### Searching point defects in crystals that contain indium for a wanted change in volume per atom

Which of 12 point defects in crystals that contain indium has a change in volume per atom of 2.0 %, within 0.2 %? We calculate the change in volume per atom with optB88-vdW in SIESTA 5.4.2, one candidate at a time. For each candidate, the distance to the site's neighbours is already known from earlier calculations. The values are collected in the following table.

| candidate | crystal structure | defect | mean distance to neighbours (Å) |
|---|---|---|---|
| GaIn3Sb4 | Cm | 25% S | 2.670 |
| AlInCu | Amm2 | 25% Hg | 3.090 |
| LiIn2Cu3 | P-3m1 | 16.7% Ag | 2.786 |
| GaIn2Te3 | P-3m1 | 12.5% Sn | 3.169 |
| In2Pt | antifluorite | 12.5% Sn | 3.035 |
| AlGa4In2Sb7 | R3m | 14.3% Se | 2.714 |
| InAgSe2 | I-42d | 12.5% Zn | 2.552 |
| GaInF6 | R-3 | Si-doped, cell of 32 atoms | 1.753 |
| In4Sb3As | P-43m | Se-doped, cell of 32 atoms | 2.872 |
| InF3 | R-3c | Ga-doped, cell of 32 atoms | 1.952 |
| Ba2LiInO4 | P4/mmm | 25% La | 2.789 |
| AlInAs2 | P-4m2 | 25% Sn | 2.737 |

For point defects in crystals that contain indium, earlier results point to a simple trend: the distance to the site's neighbours and the change in volume per atom tend to rise together, so a larger distance to the site's neighbours mostly means a larger change in volume per atom. That trend guides our choice.

We begin with LiIn2Cu3 with 16.7% Ag, which gives 3.5 %.

We are too high, which points to a crystal with a smaller distance to the site's neighbours. With 2.670 Å, GaIn3Sb4 with 25% S fits, and it gives −3.7 %.

A linear estimate from the last two results suggests a distance to the site's neighbours of roughly 2.762 Å. AlInAs2 with 25% Sn, with 2.737 Å, is the nearest candidate left, and its result is 2.1 %.

This is the crystal that meets the target, found after three runs.